This entry determines the biaxial strain in the (001) plane at which the density of GaIn4Sb3As2 (R3m) reaches 5.08 g/cm³, within 0.01 g/cm³, using PET-OMat-S calculations in UPET. Of all possible settings, only 0, +1, +2 and +3 % are covered by calculations.

The search begins at +1 %, with a result of 5.23 g/cm³. It is known that stretching a crystal usually lowers its density. With the current value too high, the next run uses +2 % and yields 5.15 g/cm³.

The last two runs, joined by a straight line, point to roughly +2.9 %. +3 % is the closest setting available and yields 5.08 g/cm³. The search is complete after three runs, since the result lies within the tolerance.